The question considered is which of 13 crystals that contain oxygen reaches a density of 4.19 g/cm³, with a tolerance of 0.10 g/cm³. The density is computed candidate by candidate, with PBE in VASP.

The candidates and their known mean atomic mass are as follows.

| candidate | structure | mean atomic mass (u) |
|---|---|---|
| NaLiHfWO6 | R3 | 48.8 |
| La2LuAlO6 | P4/mmm | 57.6 |
| Zr2HfNbO8 | I-4 | 48.5 |
| BaCaRu2O6 | Fm-3m | 47.6 |
| MgTi2MnO6 | R3 | 27.1 |
| BaZr2SnO6 | P4/mmm | 53.4 |
| Li2HgSi2O6 | R-3 | 33.3 |
| MgCdGe2O6 | R3 | 37.8 |
| ScTaO4 | Cmc2_1 | 48.3 |
| TiFeO3 | R3m | 30.3 |
| K2TaVO6 | Fm-3m | 40.6 |
| SnSiO4 | Pmn2_1 | 35.1 |
| TaW3O8 | P2/m | 71.7 |

The search draws on a tendency seen in earlier results for crystals that contain oxygen, where those with a higher mean atomic mass mostly also have a higher density. The first calculation, for K2TaVO6, yields 5.56 g/cm³. As the result exceeds the target, the next candidate should have a lower mean atomic mass. TiFeO3, with 30.3 u, yields 3.59 g/cm³. A linear estimate from the last two results places the target near a mean atomic mass of 33.4 u. The closest remaining candidate is Li2HgSi2O6, at 33.3 u, which yields 4.17 g/cm³. With this result the target of 4.19 g/cm³ is met within the tolerance, and this crystal is therefore the answer.